# Mean nearest-neighbour distance across crystals of space group Fmmm: locating a target value

To find a crystal with a mean nearest-neighbour distance of 1.9421 Å within 0.0300 Å among 12 crystals of space group Fmmm, candidates are calculated one after another with MACE-MPA-0 in MACE 0.3.16.

Each candidate comes with a known mean atomic mass, listed here.

| candidate | mean atomic mass (u) |
|---|---|
| ZrSiO4 | 30.55 |
| Al2Co3Au3 | 102.71 |
| GaAgTeSe | 96.04 |
| GaTlTeSe | 120.17 |
| HfCoW | 140.42 |
| In2Fe | 95.16 |
| MnSnBi | 127.54 |
| ReW2 | 184.63 |
| Al2TeSe | 65.13 |
| Ga2Pd3Pt3 | 130.49 |
| NiCu3O4 | 39.17 |
| V2FeCo5N2 | 48.04 |

Among crystals of space group Fmmm, a higher mean atomic mass mostly goes with a larger mean nearest-neighbour distance, according to earlier results. The search uses this trend to pick the next candidate. The search opens with GaAgTeSe, at 2.6846 Å. This is too high, so a crystal with a lower mean atomic mass is next: ZrSiO4, with 30.55 u. It gives 1.7416 Å. Following a straight line through the two latest results, the target lies at a mean atomic mass near 44.47 u, so V2FeCo5N2 (48.04 u), the nearest remaining candidate, is tried and gives 2.0069 Å. A straight line through the last two results puts the target at a mean atomic mass of about 43.77 u. Of the remaining candidates, NiCu3O4 comes nearest with 39.17 u and gives 1.9452 Å. This is the crystal that matches 1.9421 Å, found after four runs.